# Finding the biaxial strain in the (0001) plane that gives Si8Ge3Sn (P3m1) a target volume per atom

Question: at which biaxial strain in the (0001) plane does the volume per atom of Si8Ge3Sn (P3m1) reach 20.969 Å³, within 0.080 Å³? Calculations with PBEsol in GPAW answer it. We can run at -2.4, -1.2, 0, +1.2 and +2.4 % only.

The first run, at 0 %, gives 21.776 Å³. Stretching a crystal usually gives it more volume. With the current value too high, the next setting is -1.2 %, which yields 21.369 Å³.

Drawing a straight line through the last two results puts the target near -2.4 %. The closest available setting is -2.4 %, which gives 20.959 Å³. With 20.959 Å³ at -2.4 %, the target is reached after three runs.